Goal: among 12 crystals of 5 elements, find one whose minimum direct gap is 2.166 eV within 0.100 eV. Calculations use HSE06@PBE in GPAW, one crystal at a time. Geometries were taken from an earlier relaxation with PBEsol. Known values of the mean atomic mass for the candidates:

```
candidate       structure  mean atomic mass (u)
Cs2BaSnBr5Cl         Amm2                  95.7
CsKY2Cd2N4          I-42m                  63.1
Zn6Cd2TeSeS6           Pm                  63.5
HfSiGePbO8           Imm2                  51.2
BaCaMgTeO6          F-43m                  42.5
AlGaIn2S5O             Cm                  50.3
BaNaNbSnO6          F-43m                  46.8
Li2Ta3NbAg2O12         R3                  52.9
Cs2SnPbBr5Cl         Amm2                 102.7
CsKInAgCl6         P4/nmm                  60.7
CaZrHfPbO6            I-4                  61.3
Rb3Ge3I6Br2Cl          Cm                  95.4
```

In crystals of 5 elements, a smaller minimum direct gap mostly goes with a higher mean atomic mass, according to earlier results. This guides the search.

First candidate: BaCaMgTeO6, with 4.161 eV.

This is too high, so we pick a crystal with a higher mean atomic mass: Zn6Cd2TeSeS6, at 63.5 u. It gives 1.504 eV.

A line through the last two points suggests a mean atomic mass of roughly 58.3 u. Among those left, CsKInAgCl6 is closest at 60.7 u and gives 2.230 eV.

That matches 2.166 eV. The search ends after three runs.